### Finding the biaxial strain in the (001) plane that gives TiO2 (Fd-3m) a desired in-plane stress

This section seeks the biaxial strain in the (001) plane at which TiO2 (Fd-3m) attains an in-plane stress of 0.698 GPa, to within 0.100 GPa, using PBEsol as implemented in VASP. Calculations are available only at -2.4, -1.2, +1.2 and +2.4 %, so the answer can be given only in terms of these settings.

The search begins at -2.4 %, where the calculation yields -1.483 GPa. The present value is too low. Given that more stretching needs more tensile stress, the appropriate step is towards -1.2 %, and the run at that setting returned -0.741 GPa. A straight line through the last two runs reaches the target at about +1.1 %. The nearest available setting is +1.2 %, which gives 0.748 GPa. This lies within the tolerance of the target, and the search therefore ends here.